Which of 8 crystals of space group P4/mmm has a quasiparticle mass enhancement of 1.555, within 0.030? We calculate the quasiparticle mass enhancement for one candidate at a time, with PBEsol+DMFT in w2dynamics. Before these calculations we relax all structures with PBEsol. The DMFT results are for the paramagnetic state at 600 K.

Here is the maximum lasting d-shell moment of each candidate, as known from earlier calculations.

| candidate | max. lasting moment of a d shell (μB) |
|---|---|
| AgRu | 0.45 |
| PtRu | 0.23 |
| TaNbFe6 | 0.76 |
| NiPt | 0.31 |
| Co2NiIr | 0.73 |
| NiPt2Sn | 0.15 |
| CrPt | 1.54 |
| MnCo | 1.01 |

For crystals of space group P4/mmm, earlier results link the two properties: when the maximum lasting d-shell moment is larger, the quasiparticle mass enhancement is mostly larger. We choose candidates with this in mind. CrPt goes first. It gives 2.809. Above the target. Next comes AgRu, with a smaller maximum lasting d-shell moment of 0.45 μB. It gives 1.455. We need a higher value, so we move to a larger maximum lasting d-shell moment. TaNbFe6 has 0.76 μB and gives 2.074. This is too high. So we pick a crystal with a smaller maximum lasting d-shell moment: Co2NiIr, with 0.73 μB. It gives 1.934. The search ends here without a match. The results so far and the search rule place the wanted maximum lasting d-shell moment between 0.45 μB and 0.73 μB. No untried candidate falls in that range. The closest result is that of AgRu, with 1.455.